We search 11 crystals of three elements for a maximum zone-centre phonon frequency without LO shift of 256 cm⁻¹. The tolerance is 20 cm⁻¹. Candidates are calculated one after the other with PBEsol in VASP. The volume per atom of the candidates, from earlier calculations, is listed below.

```
candidate,structure,volume per atom (Å³)
NbAl2Ru3,P-3m1,13.975
Mg3Ag2Te4,P-43m,30.216
GaAl3N4,P3m1,10.690
HfWO4,Cmmm,11.829
MgZn2Se3,I-4m2,23.639
Li2TiF6,P4_2/mnm,10.634
CsLiS,P6_3/mmc,26.772
Ga4AsP3,P-4m2,20.696
Al5AsP4,I-4,20.929
LiAlTe2,R3m,29.164
ZrHf2O6,Immm,10.642
```

For crystals of three elements, volume per atom and maximum zone-centre phonon frequency without LO shift mostly move in opposite directions in earlier results. A larger volume per atom therefore suggests a lower maximum zone-centre phonon frequency without LO shift.

A first calculation, for ZrHf2O6, gives 662 cm⁻¹. This is too high, so a crystal with a larger volume per atom is next: CsLiS, with 26.772 Å³. It gives 360 cm⁻¹. Since the value is too high, we try Mg3Ag2Te4. Its volume per atom of 30.216 Å³ is larger. The result is 256 cm⁻¹. This is the crystal sought. In total, three runs were made.